For NbSiAs (P4/nmm), the biaxial strain in the (001) plane was sought at which the mean nearest-neighbour distance equals 2.628 Å, within 0.003 Å. The answer was obtained from r2SCAN calculations in the unnamed plane-wave code. The answer has to be looked for among -2, -1, 0, +1 and +2 %, since runs are possible at these settings only.

A value of 2.611 Å was obtained from the first run, at 0 %. So far the value is too low. The next setting, +1 %, was picked on the side indicated by the fact that stretching a crystal usually moves its atoms apart, and it gave 2.627 Å. With this result the target of 2.628 Å is reached within the tolerance, and the search was ended after two runs.